The question is which of 10 crystals that contain molybdenum has a transverse speed of sound of 2.18 km/s, within 0.03 km/s. The transverse speed of sound is calculated for one candidate at a time with EAM in LAMMPS.

The following table gives, for each candidate, the volume per atom taken from earlier calculations.

```
candidate	structure	volume per atom (Å³)
TiTaMo2	P2/m	16.565
W3Mo4	C2/m	15.828
Ni2Mo3	C2/m	14.309
Ta4WMo5	P4/mmm	16.535
CoMo2	I4/mcm	14.319
Ta5CoMo4	P4/mmm	16.313
Ta5Mo3	P4/mmm	17.039
Ta2Mo3	R-3m	16.503
AlMo2	fluorite	18.617
ZrW2Mo	P2/m	17.005
```

Earlier results show a trend for crystals that contain molybdenum: those with a larger volume per atom mostly have a lower transverse speed of sound. Candidates are chosen with this in mind.

1. For Ta4WMo5, the first candidate, the result is 2.63 km/s.
2. Since the value exceeds the target, the next candidate should have a larger volume per atom. The calculation for Ta5Mo3, whose volume per atom is 17.039 Å³, gives 2.36 km/s.
3. Because the result lies above the target, the choice falls on a crystal with a larger volume per atom, namely AlMo2 (18.617 Å³). The calculated value is 2.18 km/s.

This lies within the tolerance, and the crystal is accordingly the one being looked for.